# Target volume per atom in crystals of two elements

Goal: a volume per atom of 11.483 Å³, within 0.600 Å³, among 14 crystals of two elements. Method MS-B86bl, program VASP 6.6.1, one crystal per run. Known mean atomic mass for all candidates:

```
candidate	structure	mean atomic mass (u)
Zn2Sn	antifluorite	83.16
TiNb	P-3m1	70.39
CdSe	rock salt	95.69
Al3Pt	Cu3Au type	69.01
TiTa	CsCl type	114.41
TiGe	Cmcm	60.25
MnCo	CsCl type	56.94
HgS	zinc blende	116.33
GaSe	rock salt	74.35
CdS	wurtzite	72.23
PtSn2	Pnnm	144.17
TiN	P6_3/mmc	30.94
SrSe	CsCl type	83.30
WP2	Cmc2_1	81.93
```

For crystals of two elements, earlier results give a trend: where the mean atomic mass is higher, the volume per atom is mostly larger. The choice of candidates follows this.

Start with Zn2Sn: 21.574 Å³. Above target. The next candidate, TiN, has a lower mean atomic mass of 30.94 u and returns 11.301 Å³. Accepted as the crystal looked for. Total: two runs.